The pressure that brings the volume per atom of SrTe (rock salt) to 36.143 Å³ ± 0.100 Å³ is sought, using PBE in CP2K 2026.2. The answer must come from runs at 0, 0.5, 1 and 2 GPa, since these are the only settings that can be computed.

At 0.5 GPa, the result is 37.657 Å³. The value is too high. Since pressure lowers the volume per atom, the next run uses 2 GPa, which gives 36.165 Å³. With this result inside the tolerance, the search ends. It took two runs.